Which of 16 crystals of space group P3m1 has an effective electron mass of 0.365 mₑ, within 0.040 mₑ? Candidates are calculated one at a time, using PBE in VASP. Earlier calculations supply the band gap for each candidate. The table below gives them.

| candidate | band gap (eV) |
|---|---|
| SrLiLaZr3O9 | 3.35 |
| Cd3Sn3Se5S | 0.57 |
| Mg2Zn2TeS3 | 0.37 |
| BaSrCaMgSi2O8 | 4.74 |
| Al4As3P | 1.64 |
| Zn2CdSeS2 | 0.54 |
| Zn6Hg2SeS7 | 0.75 |
| ZnCd2TeSe2 | 0.48 |
| Al5GaN6 | 3.31 |
| Y5GaN6 | 0.88 |
| Zn2BeHgS4 | 1.05 |
| Zn4TeSe2S | 0.38 |
| MgCd2TeSe2 | 0.69 |
| Zn5PbS6 | 0.73 |
| Mg3Zn3TeS5 | 0.47 |
| La2LuAlO6 | 2.47 |

For crystals of space group P3m1, band gap and effective electron mass tend to rise together. Earlier results show a larger band gap mostly paired with a larger effective electron mass. This steers the choice.

First up: Zn6Hg2SeS7, with a calculated effective electron mass of 0.110 mₑ. That is too low. The next candidate has a larger band gap: Al4As3P, at 1.64 eV. It gives 0.342 mₑ. This crystal fits the requirement. No further candidates are needed.